Setting the density of Ge (Cmcm) by adjusting the share of Ge replaced by Si

Here the goal is a density of 4.5 g/cm³ for Ge (Cmcm), within 0.1 g/cm³, and the setting to vary is share of Ge replaced by Si. All runs use PET-OMat-S in UPET. As for the grid, it covers 0, 25, 50, 87.5 and 100 % and nothing in between, since no other settings could be run.

The first run, at 0 %, gives 5.0 g/cm³. With the first run at the end of the range already too high, the search could only move one way. Running 50 % gave 3.8 g/cm³. From a linear estimate through the last two runs, the target should be near 21 %. The closest available setting, 25 %, gives 4.5 g/cm³. That is within tolerance of the target, so the search stops here.